### Selecting from films with (001) faces by electron affinity

Among 11 films with (001) faces, we look for an electron affinity of 1.102 eV, to within 0.200 eV, running PBEsol in Quantum ESPRESSO for one candidate after another. Each candidate's band gap, known from earlier calculations, is shown in the table.

```
candidate,crystal structure,film,band gap (eV)
ScAlN2(001),I4_1/amd,8.4 Å,1.25
CaO(001),rock salt,11.9 Å,3.06
Zr2Hf3O10(001),–,"8 Å, Zr at the surface",3.06
ZnSiO3(001),C2/m,16.6 Å,2.78
MgNb2O5(001),Cmcm,4.9 Å,1.27
SnO2(001),Pbcn,7.9 Å,0.72
SrWO4(001),I4_1/a,5.9 Å,4.47
NaBH4(001),P4_2/nmc,5.8 Å,5.81
ScAlO3(001),Pnma,7.4 Å,3.73
ZrO2(001),P2_1/c,10.4 Å,3.56
KClO4(001),Pnma,3.6 Å,5.64
```

The choice is guided by earlier results for films with (001) faces: where the band gap is larger, the electron affinity is mostly smaller.

1. Starting with MgNb2O5(001) gives 3.845 eV.
2. That is too high, so a crystal with a larger band gap is next: SrWO4(001), whose band gap is 4.47 eV. It gives 2.615 eV.
3. Too high. Turning to a larger band gap, the next candidate is NaBH4(001) (5.81 eV), which gives 0.958 eV.

That matches the target of 1.102 eV, so this is the crystal the search was looking for. Total: three runs.